Finding the isotropic strain that gives Ge (diamond) the desired pressure

At which isotropic strain does the pressure of Ge (diamond) come to 2.3 GPa, within 0.5 GPa? The question was answered with LDA calculations carried out in the unnamed plane-wave code. Runs are available at -3, -2.5, -2, -1.5, -1, -0.5, +0.5, +1.5, +2, +2.5 and +3 % and at no other settings, which means the setting in question can only be one of these.

The search begins at −0.5 %, where the result is 1.1 GPa.

It is known that compressing the lattice raises the pressure. With the current value too low, this pointed the search toward −1.5 %, and the run there gave 3.6 GPa.

Drawing a straight line through the two most recent points puts the target at roughly −0.98 %, and the run at −1 %, the nearest available setting, yields 2.3 GPa.

That is close enough to 2.3 GPa to fall within the tolerance, and no further runs were needed.

For reference, the runs discussed so far are listed below in chronological order.

```
strain (%)	pressure (GPa)
-0.5	1.1
-1.5	3.6
-1	2.3
```